For WO2 (P6_3/mmc), we look for the number of layers that gives a band gap of 1.116 eV, to within 0.010 eV. Each run is a rev-vdW-DF2 calculation in VASP. We can carry out runs at 1, 2, 3 and 4 layers and at no other settings.

The first run, at 2 layers, gives 1.226 eV. We are above the target, and one run cannot show the way. A second run, at 1 layer, gives 1.431 eV. That step moved us away from the target. We therefore try 3 layers, on the other side, and obtain 1.150 eV. We moved in the right direction, but too little. The next run, further on at 4 layers, gives 1.121 eV. That is close enough to the target of 1.116 eV, so we stop.